For Se (Pm-3m), we searched for the share of Se replaced by S at which the lattice parameter a equals 2.8130 Å to within 0.0100 Å, using PET-OMat-S as implemented in UPET. The setting can take only the values 0, 25, 75 and 100 %, and no other values were available for the calculations.

The first run, at 100 %, gives 2.5831 Å. Because the first run was made at an extreme setting and its value came out too low, the search can move in one direction only. With 25 %, the result is 2.7723 Å.

A straight line through the last two runs reaches the target at about 9 %. The nearest available setting is 0 %, which gives 2.8354 Å. Settings 0 % and 25 % are adjacent, and their results enclose the target of 2.8130 Å. Neither is close enough, however. The best available choice is 0 %, which gives 2.8354 Å. Drawing a straight line between the two results, one would expect the target near 9 %.